Among 13 crystals of space group I4mm, I looked for a density of 4.731 g/cm³ to within 0.200 g/cm³, calculating one candidate at a time with PBE+D3(BJ) in CP2K.

Here is the mean atomic mass of each candidate, known in advance:

```
candidate     mean atomic mass (u)
In4Bi3Sb                    151.00
BaBiBrO2                     91.64
KNa2AuO2                     52.34
SnPbSeO2                     87.38
In2AgSn2                    114.99
CdSnO2                       65.78
Na4MgTe2BrCl                 54.09
BaCuSnO4                     54.80
SnP                          74.84
SrCuSnO4                     47.70
KNa2CuO2                     30.10
ZnSnO2                       54.02
BaBiS2Br                     98.07
```

Among crystals of space group I4mm, earlier results suggest that a higher mean atomic mass mostly goes with a higher density. That gave me a way to choose.

First up is KNa2CuO2, with a density of 2.967 g/cm³. Since the value is too low, I chose CdSnO2, with a mean atomic mass of 65.78 u, which is higher. The result is 5.784 g/cm³. The linear estimate from the last two results is a mean atomic mass of about 52.44 u. KNa2AuO2, with 52.34 u, is nearest among those left and gives 4.761 g/cm³. With this, the search is over: this crystal is the one I was after.